# Crystals that contain selenium: selection by effective hole mass

For 10 crystals that contain selenium, the question is which one reaches an effective hole mass of 0.29 mₑ within 0.02 mₑ. One candidate after another is calculated with RPBE+D3, using VASP 6.6.1.

Values of the band gap, taken from earlier calculations, are shown for every candidate in the table.

```
candidate            band gap (eV)
BiSbTe2Se (R3m)                0.5
BiSbTeSe2 (R3m)                0.5
KLiH2Se2 (P-4m2)               2.3
Bi2TeSeS (Pm)                  0.6
Al2TeSe (R3m)                  1.2
Al4SeS3 (P-3m1)                1.4
Bi2SeS2 (P2/m)                 0.6
Al4SeS3 (P-6m2)                1.4
Mg2Zn4Te3Se3 (P3m1)            0.8
In2SeS (Pmn2_1)                1.0
```

Guided by earlier results for crystals that contain selenium, in which a larger band gap mostly came with a larger effective hole mass, the search picks its candidates accordingly.

1. The first candidate is In2SeS, with a calculated effective hole mass of 0.43 mₑ.
2. Too high a result leads to Bi2TeSeS, a candidate with a smaller band gap (0.6 eV). The calculation gives 0.28 mₑ.

With this value inside the tolerance, the search is complete after two runs.